A mean nearest-neighbour distance of 1.870 Å, within 0.030 Å, is sought among 12 crystals of space group P3m1. Candidates are calculated one after another with rev-vdW-DF2 in VASP. The table lists the candidates with their known mean atomic mass.

| candidate | mean atomic mass (u) |
|---|---|
| WMoTe3S | 115.8 |
| TaNbTe3S | 114.8 |
| Ge2SbPTe5 | 104.0 |
| Ag2PbBiI | 151.8 |
| Hf2PtSe4S2 | 103.6 |
| Re4Te6SeS | 135.1 |
| PtSn2SeS5 | 74.6 |
| In2B4PN5 | 31.2 |
| ZnWPb2O5 | 82.6 |
| VMo3Te7S | 105.3 |
| WMo3Te4S4 | 92.5 |
| Si2Ge2SnC | 55.4 |

The search was guided by earlier results for crystals of space group P3m1. In these, the mean nearest-neighbour distance is mostly larger where the mean atomic mass is higher.

The search starts with Ag2PbBiI. The result is 2.947 Å. This is too high. A crystal with a lower mean atomic mass is next. This is In2B4PN5, with a mean atomic mass of 31.2 u. It gives 1.862 Å. This is the crystal that was looked for. No further crystals were checked.